For AlP (zinc blende), the question is which pressure gives a change in volume per atom of -3.548 %, within 0.400 %. Calculations with PET-MAD-S 1.6, run in UPET, are used to answer it. Calculations are available only at the following settings: 2, 4, 6 and 8 GPa.

Run one is made at 2 GPa. It gives -2.359 %. The search began at one boundary of the settings, where the value proved too high. Moving to the only side left, it tries 6 GPa and finds -6.326 %. Drawing a straight line through the last two points gives about 3.2 GPa for the target. The nearest setting we can use is 4 GPa. It gives -4.453 %. The target of -3.548 % lies between the results for 2 GPa and 4 GPa, which are neighbouring settings, but neither result is within the tolerance. The closer of the two is 4 GPa, at -4.453 %. A straight line between the two results reaches the target at about 3.1 GPa.